Si3Sn (R3m): the strain along [0001] under uniaxial stress for a given density

The question is which strain along [0001] under uniaxial stress brings the density of Si3Sn (R3m) to 3.480 g/cm³ within 0.007 g/cm³. It is answered by runs with PBE in GPAW. Runs are possible only at -3, -1.5, 0, +1.5 and +3 %.

The first run is at 0 % and gives 3.509 g/cm³. So far the value is too high. It is known that stretching a crystal usually lowers its density. This points to +3 % as the next setting. The result is 3.440 g/cm³. A straight line through the last two runs reaches the target near +1.3 %. The nearest available setting is +1.5 %, which gives 3.475 g/cm³. This meets the target of 3.480 g/cm³. The search took three runs.

The following table gives all runs in sequence.

| strain (%) | density (g/cm³) |
|---|---|
| 0 | 3.509 |
| 3 | 3.440 |
| 1.5 | 3.475 |